**Which pressure gives SiGe2 (C2/m) the wanted lattice parameter c**

At what pressure does the lattice parameter c of SiGe2 (C2/m) come to 5.5988 Å within 0.0090 Å? I determined this with PBE calculations in VASP 6.6.1. The available runs cover 0, 2, 4 and 8 GPa and nothing in between.

Starting at 4 GPa, I obtain 5.5489 Å. With the value too low, I used what is known from physics: pressure usually shortens the lattice parameters. That pointed me to 0 GPa, and the run gave 5.6449 Å.

Drawing a straight line through the last two results puts the target at about 1.9 GPa. At 2 GPa, the nearest setting I can use, the result is 5.5938 Å. This result meets the target within the tolerance, and three runs were enough.